Target: a band gap of 0.43 eV, within 0.04 eV, among 10 crystals of space group Cm. Candidates are computed one by one using PBEsol in SIESTA 5.4.2.

Each candidate's formation energy, from earlier calculations:

```
candidate,formation energy (eV/atom)
Mg2ZnCd5O8,-1.5164
Ge2Sn2Se3S5,-0.3395
Mg6Te4SeS,-1.0144
Mg2ZnHgSe4,-0.8208
Si2Ge4Sn3C,0.2836
Cd8Te3Se5,-0.4670
ZrHf5C5N,-1.2730
Lu3GaO6,-3.1977
Zn2Cd2HgSe5,-0.5006
Mn2CuAsSe4,-0.1136
```

Following earlier results for crystals of space group Cm, in which a higher formation energy mostly came with a smaller band gap, the choice is made accordingly.

Starting with Mg2ZnHgSe4, the band gap comes out as 1.12 eV. Above the target, hence Mn2CuAsSe4 next, whose formation energy of -0.1136 eV/atom is higher. Result: 0.36 eV. By a straight line through the last two results, the target lies at a formation energy of about -0.1787 eV/atom. The closest remaining crystal, Ge2Sn2Se3S5 (-0.3395 eV/atom), gives 0.00 eV. The result for Ge2Sn2Se3S5 went against the expected trend, so factors besides the formation energy matter. The search goes on. Since the value is too low, we pick Zn2Cd2HgSe5 with its lower formation energy (-0.5006 eV/atom) and obtain 0.42 eV. That matches 0.43 eV within tolerance, and this crystal is the one looked for, found after four runs.